For Ni4Si3Ge (R3), the question was at which share of Ni replaced by Pd its lattice parameter a would equal 6.44 Å, within 0.01 Å. It was answered with PET-OMAD-S calculations run in UPET 0.3.1. No runs were possible at settings other than 0, 6.25, 12.5 and 25 %.

The search began at 0 %, which gave 6.36 Å.
Because the first run had already used an extreme setting and its value was too low, the search could only move in one direction. The next run used 6.25 %, which gave 6.38 Å.
A linear estimate from the last two runs put the target at about 25.0 %, so the next run was at 25 %, the closest setting available. It gave 6.44 Å.
This met the target within the tolerance. In all, three runs were made.